Target: a Fermi velocity of 6.295 ×10⁵ m/s (tolerance 0.070 ×10⁵ m/s) for CoPtO2 (R-3m), adjusted through the biaxial strain in the (0001) plane. Method: vdW-DF-cx, VASP. Within this data set, the setting takes the values -1.2, 0, +1.2 and +2.4 % only.

The initial calculation at -1.2 % yields 4.996 ×10⁵ m/s. An end setting was used first and its value is too low. Only one side is left to search, and +1.2 % comes next, with 5.847 ×10⁵ m/s. A straight line through the last two runs reaches the target at about +2.5 %. The nearest available setting is +2.4 %, which gives 6.302 ×10⁵ m/s. The deviation from the target of 6.295 ×10⁵ m/s is within the tolerance, and the search ends after three runs.